## Identifying a crystal with the required electron affinity from among films that contain phosphorus

We require a crystal, from 11 films that contain phosphorus, whose electron affinity is 4.94 eV (tolerance 0.03 eV). Each candidate is calculated in turn with VASP 6.6.1 at the HSE06 level. Structural relaxation was carried out separately, with PBE, prior to these calculations. Values of band gap from earlier calculations are available for all candidates and are given here.

```
candidate	crystal structure	film	band gap (eV)
Al2AsP(11-20)	P3m1	9.9 Å	2.4
GaCuPCl(11-20)	R3m	7.7 Å	2.9
GaInP2(11-20)	P3m1	6.1 Å	1.8
InP(110)	–	8 Å, P at the surface	1.9
Al2InAs2P(100)	Imm2	4.1 Å	2.6
ZnGeP2(110)	I-42d	5.8 Å	0.9
Al5As3P2(11-20)	R3m	8.0 Å	1.9
Al3PN2(110)	Cmc2_1	10.1 Å	3.2
B2PN(11-20)	P3m1	8.7 Å	1.7
In2AsP(110)	–	8 Å, As at the surface	1.7
In3AsP2(010)	Imm2	19.2 Å	1.3
```

Among films that contain phosphorus, a larger band gap has generally gone with a smaller electron affinity in earlier results, and the search is steered accordingly.

1. The first calculation, for Al2InAs2P(100), yields 3.40 eV.
2. The value falls short of the target. We therefore moved to ZnGeP2(110), whose band gap is smaller at 0.9 eV, and obtained 4.95 eV.

That identifies the crystal sought. The search is complete after two runs.